# Adjusting strain along [100] under uniaxial stress to reach a target transverse strain for Li4ZrS3O (Cmc2_1)

Goal: a transverse strain of 0.431 % for Li4ZrS3O (Cmc2_1), within 0.040 %, by adjusting the strain along [100] under uniaxial stress. All runs use PET-MAD-S 1.6 in UPET 0.3.1. Only the following settings can be used for a run: -1.6, -0.8, +0.8 and +1.6 %.

Starting at -0.8 %, I get 0.222 %. So far the result has been too low. A crystal that is stretched in one direction usually shrinks across it, which is why I chose -1.6 % for the next run. The result was 0.436 %. That is within the tolerance, so the search stops here.